The task is to find, among 15 crystals of space group Cmmm that contain oxygen, a crystal whose volume per atom is 14.55 Å³ within 0.60 Å³. Each candidate is calculated in turn with PBEsol, using VASP. Each candidate comes with its mean atomic mass, which is already known:

```
candidate,mean atomic mass (u)
Sc4TeSeO4,45.04
Ta2NiO6,57.40
CaLi4Ta4PbO14,50.95
La2YTaO7,59.97
Zn2SiO4,31.83
VPO4,24.32
NbIr2RuO8,58.87
HfSiO4,45.10
ZnCdO2,52.45
TiSiO4,23.32
TaMnSe2O2,70.97
W2MoS8O,61.34
W3S7O2,67.33
RbNb2O5,43.91
ZnCd3O4,58.33
```

The choice of candidate rests on a trend from earlier results for crystals of space group Cmmm that contain oxygen. Those with a higher mean atomic mass mostly show a larger volume per atom.

For the first candidate, W2MoS8O, the result is 26.11 Å³. The result is too high. With a lower mean atomic mass of 31.83 u, Zn2SiO4 is next and gives 9.63 Å³. Joining the last two results by a straight line gives a mean atomic mass of about 40.64 u. Among those left, RbNb2O5, at 43.91 u, is nearest. Its result is 12.58 Å³. Linear estimate for the mean atomic mass: about 51.98 u. The nearest remaining candidate, ZnCdO2 at 52.45 u, gives 14.59 Å³. ZnCdO2 meets the target with 14.59 Å³.